This search addresses the biaxial strain in the (010) plane at which FeAs (Pnma) attains a strain normal to the plane of 2.0 % (tolerance 0.3 %), using VASP at the PBE level. Only the settings -2.4, -1.2, +1.2 and +2.4 % were accessible to the calculations.

An initial run at -2.4 % yields 2.5 %. The current value was too high. Given that a crystal that is stretched in a plane usually gets thinner across it, a run at +1.2 % was carried out, and -1.0 % was found. The results at -2.4 % and +1.2 % lie on either side of the target, so -1.2 % is chosen next. It yields 1.2 %. No setting meets the tolerance. The neighbouring settings -2.4 % and -1.2 % give results either side of the target of 2.0 %, but neither lies close enough. The nearer is -2.4 %, with 2.5 %, and a straight line between the two results reaches 2.0 % at about -1.9 %.